### Screening mean nearest-neighbour distances of crystals that contain lanthanum

Which of 11 crystals that contain lanthanum has a mean nearest-neighbour distance of 2.70 Å, within 0.05 Å? Candidates are calculated one at a time with PBE in GPAW. The mean atomic mass of each candidate is already known and is listed below.

| candidate | structure | mean atomic mass (u) |
|---|---|---|
| La2WS6 | R-3 | 72.67 |
| LaMnSi | P4/nmm | 73.98 |
| LaNbO4 | P2/c | 49.30 |
| LaScTa2O8 | C2 | 56.15 |
| LaTe | rock salt | 133.25 |
| LaTiSbO6 | P312 | 44.95 |
| LaSi2 | P6/mmm | 65.03 |
| LaAl2Ga2 | I4/mmm | 66.46 |
| RbLaSn2O6 | P4/mmm | 55.78 |
| LaMg | CsCl type | 81.61 |
| LaCdGe | P-6m2 | 107.98 |

Within crystals that contain lanthanum, earlier results mostly pair a higher mean atomic mass with a larger mean nearest-neighbour distance. The selection follows this.

LaCdGe is calculated first and gives 2.88 Å. With the value too high, LaMg comes next for its lower mean atomic mass of 81.61 u, and it gives 3.44 Å. LaMg moves the value away from the target, contrary to the rule of thumb. The mean atomic mass alone does not decide the outcome, so the search continues. With the value too high, LaTiSbO6 comes next for its lower mean atomic mass of 44.95 u, and it gives 2.04 Å. The linear estimate from the last two results is a mean atomic mass of about 62.23 u. Of the crystals left, LaSi2, at 65.03 u, is nearest, and it gives 2.68 Å. Found it. This crystal meets the tolerance after four runs.